Which of 12 crystals that contain aluminium has a band gap of 3.651 eV, within 0.100 eV? Calculations with WC in Quantum ESPRESSO 7.5, one candidate at a time, can find out. Before these calculations, the crystal structures had been relaxed with PBEsol.

The mean atomic mass of every candidate is already known and is listed below.

```
candidate   structure  mean atomic mass (u)
AlGaAsP          Pmm2                    51
Al2InN3         I-4m2                    35
Al3InO6            R3                    29
AlCu             Pmmn                    45
ScAl2InSe6         R3                    69
ScAl2InS6          R3                    41
AlGa4Sb3P2        R3m                    73
ScAl2InO6          R3                    31
Al2CoIr        P4/mmm                    76
AlWCN            P3m1                    59
Y2Sc2Al3N7         Cm                    32
CaLiAlF6        P-31c                    21
```

A useful pattern holds for crystals that contain aluminium in earlier results: a higher mean atomic mass mostly comes with a smaller band gap.

The search starts with AlGa4Sb3P2, which gives 0.000 eV.

Below the target, then. Next in line is ScAl2InS6, chosen for its lower mean atomic mass of 41 u, and it gives 1.891 eV.

To bring the value up, a crystal with a lower mean atomic mass is chosen: Al3InO6, at 29 u. It gives 3.640 eV.

That matches the target of 3.651 eV, so this crystal is the one sought.